Finding the biaxial strain in the (110) plane that gives GaBi (zinc blende) a target volume per atom

At which biaxial strain in the (110) plane does the volume per atom of GaBi (zinc blende) reach 32.80 Å³, within 0.06 Å³? Answered by PBE calculations in VASP. Choice of setting is restricted to -3, -2, -1 and 0 %.

Run 1, at 0 %, gives 33.60 Å³. The value is too high. Since stretching a crystal usually gives it more volume, the next setting is -2 %, which gives 32.77 Å³. This lies within tolerance. No further runs are needed. An interpolation between runs puts exactly 32.80 Å³ at about -1.93 %.